This section determines the strain along [010] under uniaxial stress for which NbWSi4 (C2/m) has a density of 7.81 g/cm³, with a tolerance of 0.01 g/cm³. The calculations were done with UPET at the PET-OMAD-S level. Only the settings -1.5, -0.75, 0, +0.75 and +1.5 % can be run.

A first calculation at 0 % yields 7.75 g/cm³.

So far the value is too low. It is known that stretching a crystal usually lowers its density. The next setting is therefore -1.5 %, which gives 7.81 g/cm³.

This meets the target of 7.81 g/cm³ within the tolerance, and the search stops here.